Locating the thickness of a film with (10-10) faces at which AlN (P6_3/mmc) reached the desired ionisation energy

The search concerned AlN (P6_3/mmc): at which thickness of a film with (10-10) faces would its ionisation energy be 4.791 eV, within 0.020 eV? It was carried out with PBE+D3(BJ) in VASP. Relaxation of the crystal structures had been carried out earlier, with PBE. No settings other than 5.7, 8.6, 11.5 and 14.3 Å could be used for the runs.

A first run was made at 14.3 Å. It gave 4.613 eV.
The opening run sat at the limit of the available settings and fell short of the target. With every remaining setting lying on one side, 11.5 Å followed and gave 4.671 eV.
Since the last step had moved toward the target without reaching it, the search went on to 8.6 Å. This gave 4.790 eV.
This result met the target of 4.791 eV within the tolerance, which ended the search after three runs.